## Finding the biaxial strain in the (0001) plane that gives SiO2 (P6_222) a chosen band gap

Suppose we need the band gap of SiO2 (P6_222) to be 5.424 eV, within 0.007 eV. We find the biaxial strain in the (0001) plane that achieves this by calculating with PBE in VASP at one setting after another. The calculations can only be run at the following settings: -1.2, 0, +1.2 and +2.4 %.

At +1.2 %, the starting point, the calculation yields 5.495 eV.

This is too high, and a single run does not tell us which way to go. So we make a second run, at 0 %, which gives 5.538 eV.

A linear estimate from the last two runs puts the target at roughly +3.2 %. The nearest setting available is +2.4 %, and the run there yields 5.423 eV.

That is close enough to the target of 5.424 eV, and no further runs were needed. In total the search took three runs.